**Screening crystals that contain aluminium for a given transverse speed of sound**

Question: which of 8 crystals that contain aluminium has a transverse speed of sound of 3.48 km/s, within 0.08 km/s? The transverse speed of sound is calculated with SevenNet-0 in SevenNet, one candidate at a time. From earlier calculations, the candidates have the following values of mean nearest-neighbour distance.

<table>
<tr><th>candidate</th><th>mean nearest-neighbour distance (Å)</th></tr>
<tr><td>BeAl2Ni3 (P-3m1)</td><td>2.40</td></tr>
<tr><td>Al4Ni3Ag (P4/mmm)</td><td>2.51</td></tr>
<tr><td>La2YAlO6 (R-3)</td><td>2.07</td></tr>
<tr><td>Al5As4P (I-4)</td><td>2.43</td></tr>
<tr><td>ScAlGaInSe6 (Cm)</td><td>2.54</td></tr>
<tr><td>AlGaPt10P2 (Pmmm)</td><td>2.54</td></tr>
<tr><td>YAl4Ga2InO12 (R3)</td><td>1.95</td></tr>
<tr><td>Al2AsP (P3m1)</td><td>2.41</td></tr>
</table>

For crystals that contain aluminium, earlier results indicate that the transverse speed of sound is mostly lower where the mean nearest-neighbour distance is larger. The search uses this to decide which candidate to try. Starting with BeAl2Ni3 gives a transverse speed of sound of 2.32 km/s. That is too low. So the next candidate has a smaller mean nearest-neighbour distance: La2YAlO6, with 2.07 Å. It gives 2.84 km/s. Too low. Next is a crystal with a smaller mean nearest-neighbour distance, YAl4Ga2InO12 at 1.95 Å. Result: 3.50 km/s. This is the crystal searched for. The search ends.